**Biaxial strain in the (100) plane and the band gap of SiO2 (I4_1/amd)**

The aim is to find the biaxial strain in the (100) plane at which the band gap of SiO2 (I4_1/amd) reaches 5.66 eV, within 0.04 eV. This is determined by calculations with TPSS in Quantum ESPRESSO. These calculations used structures relaxed in advance with PBEsol. Calculations can be carried out only at the following settings: 0, +1.5, +3 and +4.5 %.

The initial run is made at +1.5 % and gives 6.25 eV. This value is too high, and a single run does not show which way to go. A second run is therefore made at +4.5 %, giving 5.66 eV. As this is within the tolerance of the target value, no further runs were made. The search required two runs.